Control of the in-plane stress of Zr2TiMoN4 (I-4m2) through the biaxial strain in the (001) plane

At what biaxial strain in the (001) plane does the in-plane stress of Zr2TiMoN4 (I-4m2) come to 11.71 GPa, within 1.00 GPa? Calculations with PBEsol in the unnamed code provide the answer. Only a fixed set of settings could be run, namely -2, -1, +1 and +2 %.

I began at -1 %, which gave -7.33 GPa. The last result was too low, and because more stretching needs more tensile stress, the following run used +2 %. It returned 12.09 GPa.

This falls within the tolerance, and the search was complete. An interpolation between the runs places the exact value of 11.71 GPa at about +1.94 %.